### The mean nearest-neighbour distance of PdPt2IrSi4 (Pm) as a function of strain along [001] under uniaxial stress

We want to find the strain along [001] under uniaxial stress at which the mean nearest-neighbour distance of PdPt2IrSi4 (Pm) comes to 2.4317 Å, to within 0.0005 Å, and use PBE calculations in VASP for this purpose. The calculations can only be run at the following settings: -1.5, 0, +1.5 and +3 %.

Our first run is at 0 %. It gives 2.4263 Å. As stretching a crystal usually moves its atoms apart, and the present value is too low, the search moves towards +1.5 %. With this setting we obtain 2.4290 Å. Drawing a straight line through the last two results, we expect the target near +3.0 %. We run the closest available setting, +3 %, and obtain 2.4320 Å. Since this lies within the tolerance, no further runs are needed. In total the search took three runs.